MoSeS (P-3m1): the biaxial strain in the (0001) plane required for a given band gap

For MoSeS (P-3m1), the biaxial strain in the (0001) plane was sought at which the band gap equals 0.499 eV, within 0.030 eV. The answer was obtained from r2SCAN+D3(BJ) calculations in VASP. The answer has to be looked for among -1.6, -0.8, 0, +0.8 and +1.6 %, since runs are possible at these settings only.

The first run, at +1.6 %, gave 0.342 eV. Since the first run already used an extreme setting and its value came out too low, the search could only continue in one direction. The next run was made at +0.8 %, which gave 0.494 eV. The tolerance is met by this value, so the search was concluded.